Tuning the minimum direct gap of GaInO3 (R32) through the biaxial strain in the (0001) plane

We ask at which biaxial strain in the (0001) plane the minimum direct gap of GaInO3 (R32) reaches 1.57 eV within 0.01 eV, and answer this with PBE+D3(BJ) calculations in CP2K 2026.2. The structures come from a prior relaxation with PBE. We compute this quantity only at -2.25, -1.5, -0.75 and 0 %.

Starting at −1.5 %, we obtain a value of 1.60 eV. Being too high, this result needs a second run to indicate the direction. At −0.75 %, we obtain 1.57 eV. This run satisfies the tolerance and completes the search.